For SiGe (zinc blende), the question is at which thickness of a hydrogen-capped film with (110) faces the ionisation energy reaches 4.549 eV, within 0.030 eV. Calculations with PBEsol in VASP answer it one run at a time. The calculations can only be carried out at a fixed set of settings, namely 3.9, 7.9, 11.8 and 15.7 Å.

At 15.7 Å, the starting point, the result is 4.388 eV.

The first run already used a setting at one end of the available range, and its result came out too low. That leaves only settings on one side to try, so the next run uses 11.8 Å. It gives 4.431 eV.

Still short of the target, we push on to 7.9 Å. The run there yields 4.535 eV.

This result is within the tolerance, which brings the search to an end.

For reference, all the runs mentioned so far are collected here in the order they were made.

```
thickness (Å),ionisation energy (eV)
15.7,4.388
11.8,4.431
7.9,4.535
```